The task is to find a biaxial strain in the (110) plane for KNbO3 (P4mm). At that biaxial strain in the (110) plane, the density should be 4.69 g/cm³, within 0.01 g/cm³. Calculations with HSE06 in VASP answer this. The settings at which a calculation may be performed are restricted to -2, -1, 0, +1 and +2 %.

The first run is at +1 %. It gives 4.56 g/cm³. So far the result was too low. It is known that stretching a crystal usually lowers its density. That pointed to 0 % as the next setting. The run gave 4.62 g/cm³. A linear estimate from the last two runs points to about −1.2 %. The run at −1 % is the nearest possible. Its value is 4.69 g/cm³. The target is 4.69 g/cm³, and this is within the tolerance. We stop here.